## Tuning the strain normal to the plane of Zn2Si (antifluorite) by biaxial strain in the (001) plane

The question here concerns Zn2Si (antifluorite): for what biaxial strain in the (001) plane is its strain normal to the plane equal to 1.38 %, within 0.20 %? I address it with r2SCAN+D4, as implemented in VASP 6.6.1. Calculations are available only at the following settings: -2, -1, +1 and +2 %.

A first calculation at +1 % yields -1.27 %.

The value so far is too low. Since a crystal that is stretched in a plane usually gets thinner across it, I move to -1 %, which gives 1.38 %.

This meets the target of 1.38 % within the tolerance, which concludes the search.